### Si5GeC4 (Imm2): setting the mean nearest-neighbour distance by changing the biaxial strain in the (001) plane

At which biaxial strain in the (001) plane does the mean nearest-neighbour distance of Si5GeC4 (Imm2) reach 1.951 Å, within 0.001 Å? Calculations with PET-OMat-S in UPET answer this. Only the values -2.25, -1.5, -0.75 and 0 % can be sampled in the calculations.

We start at -0.75 %. The result is 1.948 Å.

The last value was too low. It is known that stretching a crystal usually moves its atoms apart. This points to 0 % as the next setting. The run gave 1.953 Å.

None of the available settings fits. The target of 1.951 Å lies between the results of the neighbouring settings -0.75 % and 0 %. Neither is close enough. The best is 0 %, which gives 1.953 Å. By a straight line, the target would be reached at about -0.30 %.